The question here is simple: which share of N replaced by P gives Ge3Sn3N8 (P-6) a density of 5.565 g/cm³, to within 0.100 g/cm³? We answer it step by step with PBE calculations in VASP 6.6.1. We are limited to a fixed set of settings here, namely 0, 25, 62.5, 75 and 100 %, so no other values can be chosen.

We begin at 100 %, which gives 3.599 g/cm³.

Our first run sat at one end of the range of settings, and the value it gave was too low. The only way forward is towards the other end, so we try 62.5 % next and obtain 4.341 g/cm³.

A linear estimate from the last two runs points to about 1 %. The nearest setting we can use is 0 %, and it gives 5.538 g/cm³.

We have found it: 0 % gives 5.538 g/cm³, close enough to 5.565 g/cm³.